Which biaxial strain in the plane normal to [111] gives Si (diamond) the minimum direct gap we want?

We want to know at which biaxial strain in the plane normal to [111] the minimum direct gap of Si (diamond) comes to 2.68 eV, allowing 0.02 eV either way. r2SCAN calculations in the unnamed code will tell us. The available runs cover 0, +0.42, +0.83, +1.25, +1.67, +2.08 and +2.5 %, and no other settings.

Starting at +0.83 %, we obtain 2.62 eV. The result is too low, but a single run cannot tell us which way to move. A second run at 0 % gives 2.74 eV. A linear estimate based on the last two runs points to about +0.41 %. We take the nearest available setting, +0.42 %, which gives 2.68 eV. That meets the target of 2.68 eV within the tolerance, and the search ends.